At which strain along [010] under uniaxial stress does the volume per atom of Al2In2AsN3 (Cm) reach 15.428 Å³, within 0.010 Å³? Calculations with PBEsol in VASP 6.6.1 answer this. Calculations are available only at the following settings: -2.4, -1.2, 0, +1.2 and +2.4 %.

The first run, at -2.4 %, gives 15.150 Å³. The value so far is too low. Since stretching a crystal usually gives it more volume, the next setting should lie on the side this indicates, so we try -1.2 %. It gives 15.217 Å³.

From a straight line through the two most recent results, the target lies at about +2.6 %. So the next run is at +2.4 %, the nearest available setting. It gives 15.432 Å³. With 15.432 Å³ at +2.4 %, the target of 15.428 Å³ is reached, after three runs in all.